Picking one of the crystals that contain aluminium by its mean nearest-neighbour distance

Our question: which of 14 crystals that contain aluminium has a mean nearest-neighbour distance of 2.50 Å, within 0.03 Å? We calculate the mean nearest-neighbour distance for one candidate at a time, with PBE+D3(BJ) in the unnamed code. Below is the known mean atomic mass of each candidate.

| candidate | structure | mean atomic mass (u) |
|---|---|---|
| AlP3N4 | Imm2 | 22 |
| AlN | rock salt | 20 |
| Al2PN | P3m1 | 25 |
| Al2Ga4Tl6Se9S3 | Cm | 99 |
| AlB2N3 | P-6m2 | 15 |
| AlBr3 | C2/m | 67 |
| Al4Te3 | R-3m | 70 |
| AlB3P4 | Imm2 | 23 |
| Al8Se7S | Cm | 50 |
| Al6Se5S | Cm | 49 |
| AlB3Sb2P2 | Pmm2 | 46 |
| AlBSbN | P-6m2 | 43 |
| AlB3P2N2 | Imm2 | 19 |
| Al4TeSeS2 | P3m1 | 47 |

We can use a trend seen in crystals that contain aluminium. Those with a higher mean atomic mass mostly have a larger mean nearest-neighbour distance. We begin with Al8Se7S. Its calculated mean nearest-neighbour distance is 2.43 Å. To bring the value up, the next candidate has a higher mean atomic mass: AlBr3 (67 u). The result is 2.51 Å. That is our crystal. In total we made two runs.